AgInTe2 (I-42d): setting the bulk modulus by share of Te replaced by Se

This brief seeks the share of Te replaced by Se that brings the bulk modulus of AgInTe2 (I-42d) to 48.1 GPa within 0.5 GPa, using r2SCAN in VASP. Runs can be performed only at 0, 25, 50, 75 and 100 %.

Starting at 25 % gives 43.6 GPa. The result falls short of the target. To find the direction, a second run is made at 75 %, which gives 48.1 GPa. The result is close enough to the target, and no further runs are needed.